The question was which of 9 crystals that contain magnesium has a minimum direct gap of 2.681 eV, to within 0.090 eV. I calculated the minimum direct gap for one candidate at a time with PBEsol in VASP.

From earlier calculations, the volume per atom of each candidate is as follows:

```
candidate,structure,volume per atom (Å³)
Mg2ZnCdS4,P3m1,22.2
MgTe,P4_2/mnm,34.9
Mg3SnO4,Cm,13.4
Mg2CdHgTe4,Cm,33.9
Mg2Al3InO8,Cm,10.5
MgZn4Cd3O8,P3m1,13.4
MgBe2P2,P-3m1,14.1
MgScGa3CdO8,R3m,11.4
RbMgBi,P4/nmm,35.1
```

I chose candidates with one trend in mind: in earlier results for crystals that contain magnesium, those with a larger volume per atom tend to have a smaller minimum direct gap.

First up was RbMgBi, at 0.423 eV. That is too low, so the next candidate had a smaller volume per atom: Mg2Al3InO8, at 10.5 Å³. It gave 3.082 eV. A linear estimate from the last two points suggests a volume per atom of roughly 14.2 Å³. The closest remaining candidate is MgBe2P2 at 14.1 Å³, which gave 2.671 eV. This crystal fits the target, so no further candidates needed checking.